Which of 9 crystals that contain oxygen has a minimum direct gap of 2.7 eV, within 0.1 eV? We calculate the minimum direct gap for one candidate at a time, with PBEsol in VASP.

For each candidate, earlier calculations provide the formation energy. We list these values below.

```
candidate,formation energy (eV/atom)
Sr2LaNbO6 (Fm-3m),-2.9982
V2SbAsO8 (P1),-1.9074
ScGa3O6 (P-3m1),-2.3392
Li4YTaO6 (C2),-2.7230
Ge3SnO8 (R-3),-1.6264
HfTiO4 (P4/nbm),-3.3887
ZnO (P4_2/mnm),-1.4575
AlSbO4 (P6_3mc),-1.8601
CaZr2SnO6 (P4/mmm),-2.8251
```

We draw on earlier results for crystals that contain oxygen. In these, a higher formation energy mostly means a smaller minimum direct gap. That steers the choice.

The first candidate is HfTiO4. Its minimum direct gap comes out as 3.0 eV.

The result lies above the target. The next candidate needs a higher formation energy. We take CaZr2SnO6 (-2.8251 eV/atom) and get 2.7 eV.

CaZr2SnO6 gives 2.7 eV, which meets the target of 2.7 eV. We stop after two runs.